## Matching a set elastic constant C11 within crystals of three elements

We look among 8 crystals of three elements for one whose elastic constant C11 is 161.0 GPa, to within 7.0 GPa. Each candidate is calculated separately with HISS in the unnamed code.

Earlier calculations give the volume per atom for each candidate, as follows.

| candidate | structure | volume per atom (Å³) |
|---|---|---|
| Y3AlO | Pm-3m | 20.93 |
| Y3InO | Pm-3m | 21.64 |
| Y3GaO | Pm-3m | 20.53 |
| InAgSe2 | R-3m | 22.54 |
| TaW2Mo | Heusler | 16.07 |
| Mg2Sc6C | Fm-3m | 21.90 |
| BaMgAl3 | I-4m2 | 24.98 |
| TiNiGe | half-Heusler | 14.46 |

Earlier results for crystals of three elements show that those with a larger volume per atom mostly have a lower elastic constant C11. That guides the choice here. Starting with Y3InO, we get an elastic constant C11 of 148.3 GPa. Below target. Next is Y3AlO, with a smaller volume per atom of 20.93 Å³. Result: 163.9 GPa. So this is the crystal we were looking for.